## Finding the pressure that gives ZnCd3Se4 (Pm) the wanted volume per atom

For ZnCd3Se4 (Pm), I'm looking for the pressure that gives a volume per atom of 23.9 Å³ ± 0.1 Å³, using PBEsol in VASP. The settings we could run are 0, 2, 4 and 8 GPa. Nothing in between was computed.

Starting point 0 GPa, result 26.7 Å³. The value so far is too high. Since pressure lowers the volume per atom, the next run goes to 4 GPa, which gives 25.0 Å³.

A linear estimate gives about 6.6 GPa. The closest available setting is 8 GPa, with 23.8 Å³. That is within the tolerance, so the search stops here.

For reference, these are all the runs from this search, in the order they were carried out.

```
pressure (GPa)  volume per atom (Å³)
0                               26.7
4                               25.0
8                               23.8
```